Search over share of Cr replaced by Mo for NbCr2 (cubic Laves): the volume per atom should come to 16.725 Å³ within 0.200 Å³. Calculations: OFR2, VASP. The available settings are 0, 25, 50, 75 and 100 %, and no runs can be made at other values.

Initial setting 75 % gives 16.027 Å³. Too low. One run does not show which way to go, so a second run is made at 100 %: 16.861 Å³. That lies close enough to the target of 16.725 Å³, and the search stops here after two runs. Between the runs, an interpolation puts exactly 16.725 Å³ at about 95.9 %.